Using UPET with PET-OMat-S, candidates among 10 gold-doped crystals are calculated one by one until one has a substitution energy of 1.92 eV, within 0.30 eV.

Listed here: distance to the site's neighbours for every candidate, taken from earlier calculations.

| candidate | crystal structure | defect | mean distance to neighbours (Å) |
|---|---|---|---|
| MgAg | P4/mmm | Au-doped, +1.5% biaxial strain in the (001) plane, cell of 32 atoms | 3.08 |
| BeF2 | P6_222 | Au-doped, cell of 27 atoms | 2.15 |
| RuGe | CsCl type | Au-doped, cell of 32 atoms | 2.73 |
| MgF2 | rutile | Au-doped, +1.5% biaxial strain in the (001) plane, cell of 24 atoms | 2.27 |
| Mg6InAg | P4/mmm | Au-doped, cell of 32 atoms | 3.09 |
| Li6ZnCd | R-3m | Au-doped, cell of 32 atoms | 2.93 |
| Nb3Ir | Pm-3n | Au-doped, cell of 32 atoms | 2.93 |
| TiAg | P4/nmm | Au-doped, cell of 32 atoms | 2.94 |
| ZnCuS2 | P3m1 | Au-doped, +2% biaxial strain in the (0001) plane, cell of 36 atoms | 2.44 |
| PtSi | Pnma | Au-doped, cell of 32 atoms | 2.74 |

Earlier results for gold-doped crystals show that those with a larger distance to the site's neighbours mostly have a lower substitution energy. This guides the choice.

1. For Au-doped Mg6InAg, taken first, the substitution energy is -0.78 eV.
2. To bring the value up, Au-doped Li6ZnCd is chosen (distance to the site's neighbours 2.93 Å, smaller). Result: -1.24 eV.
3. The rule of thumb fails for Au-doped Li6ZnCd: its result lies further off. The distance to the site's neighbours is only a rough guide. To bring the value up, Au-doped RuGe is chosen (distance to the site's neighbours 2.73 Å, smaller). Result: 2.04 eV.

That matches. Search done after three runs.